### Finding the strain along [100] under uniaxial stress that gives Ga2Tl2Te3Se (Fmm2) a chosen mean nearest-neighbour distance

The goal here is to find the strain along [100] under uniaxial stress at which Ga2Tl2Te3Se (Fmm2) has a mean nearest-neighbour distance of 2.734 Å, within 0.002 Å. We answer this with PBEsol, using GPAW 26.7.0. Keep in mind that the settings are fixed in advance. Only -1.5, -0.75, 0, +0.75 and +1.5 % can be used.

We start at 0 %. This gives 2.749 Å. We know that stretching a crystal usually moves its atoms apart. With the current value too high, this points to -1.5 % as the next setting, which gives 2.733 Å.

That is close enough to 2.734 Å, and no further runs are needed. Between the runs, an interpolation gives about -1.406 % as the point where the value equals 2.734 Å exactly.